### Tuning the mean nearest-neighbour distance of TiS (NiAs type) by strain along [1-100] under uniaxial stress

We looked for the strain along [1-100] under uniaxial stress at which TiS (NiAs type) has a mean nearest-neighbour distance of 2.468 Å, to within 0.001 Å, using r2SCAN in the unnamed plane-wave code. The possible settings were -3.6, -2.4, -1.2 and 0 %, and runs were restricted to these.

We started at −3.6 %, which gave 2.452 Å.
Because stretching a crystal usually moves its atoms apart and the last result was too low, the next setting followed directly: −2.4 %. Its run gave 2.460 Å.
Drawing a straight line through the last two results put the target near −1.2 %. The closest setting we could use was −1.2 %. It gave 2.468 Å.
With that, the target was met and the search was closed.

All runs described above are listed below in the order in which they were made.

```
strain (%)  mean nearest-neighbour distance (Å)
−3.6                                      2.452
−2.4                                      2.460
−1.2                                      2.468
```